The aim was to find the strain along [111] under uniaxial stress at which the volume per atom of AlN (zinc blende) reached 10.820 Å³, within 0.008 Å³. This was done with MACE-MPA-0 calculations in MACE 0.3.16. The calculations were restricted to the settings 0, +0.8, +1.6 and +2.4 %, and no other values were accessible.

At 0 %, the first run gave 10.710 Å³. Because stretching a crystal usually gives it more volume, and the value obtained so far was too low, the appropriate next setting was +0.8 %. It gave 10.764 Å³.

A linear estimate from the last two runs put the target at about +1.63 %, so the next run was made at the nearest available setting, +1.6 %. It gave 10.819 Å³. The search was therefore finished, having reached 10.820 Å³ within the tolerance.